The aim is to find the biaxial strain in the (0001) plane at which Cd2TeSe (R3m) has a strain normal to the plane of 0.9 %, to within 0.2 %. Calculations were carried out with Stillinger-Weber in LAMMPS. The available settings are limited to -3, -1.5, +1.5 and +3 %.

The first run, at +3 %, gives −2.0 %. The result up to this point is too low. Given that a crystal that is stretched in a plane usually gets thinner across it, the setting +1.5 % is taken next, and it gives −1.0 %. According to a straight line through the last two values, the target should be met at roughly −1.3 %. The run at −1.5 %, the nearest setting available, gives 1.0 %. As this lies within the tolerance around the target value, 0.9 %, the search stops here after three runs.